**Identification of a crystal with a specified ionisation energy among films with (11-20) faces**

For 10 films with (11-20) faces, the task is to find one whose ionisation energy equals 4.61 eV within 0.05 eV, by calculating the ionisation energy of single candidates in VASP with RPBE. These calculations start from structures relaxed with a different method, PBEsol.

For each candidate, the band gap has been obtained in earlier calculations. These values are listed here.

```
candidate          crystal structure             film  band gap (eV)
GaBAs2(11-20)                    R3m            7.4 Å           0.65
Ge3Sn(11-20)                     R3m  8.3 Å, H-capped           0.84
Pb5Te2Se2S(11-20)                R3m            8.8 Å           1.08
Al2AsP(11-20)                    R3m            3.9 Å           2.14
MgTiAu2Ge2(11-20)                R3m            4.3 Å           0.23
SiGeSn2(11-20)                   R3m  6.4 Å, H-capped           1.24
AlIn2P2N(11-20)                 P3m1            7.7 Å           1.01
ScAlO3(11-20)                    R3c            7.6 Å           3.82
Zn2SeS(11-20)                    R3m            5.8 Å           2.25
AlCuO2(11-20)               P6_3/mmc            7.1 Å           1.58
```

In earlier results for films with (11-20) faces, the band gap and the ionisation energy mostly rise together: a larger band gap goes with a higher ionisation energy. This trend is used in selecting the next candidate.

1. The search begins with Ge3Sn(11-20), giving 4.41 eV.
2. Being below the target, the result points to a larger band gap. For SiGeSn2(11-20) (band gap 1.24 eV), the calculation gave 4.60 eV.

This is within the tolerance of the target, so this crystal is the one sought, and the search was ended after two runs.